# Locating the biaxial strain in the (001) plane that gives SiCN2 (Pmn2_1) a chosen minimum direct gap

The aim is to find the biaxial strain in the (001) plane at which the minimum direct gap of SiCN2 (Pmn2_1) reaches 2.08 eV, to within 0.03 eV. Calculations with PBEsol+D3(BJ) in VASP are used for this. All structures were relaxed with r2SCAN before these calculations. The choice of setting is confined to 0, +1, +2 and +3 %.

Starting at 0 % gives 2.27 eV. The search began at one end of the range, where the value came out too high. Moving to the only side left, +1 % gives 2.09 eV. That meets the target of 2.08 eV within the tolerance, and the search stops after two runs.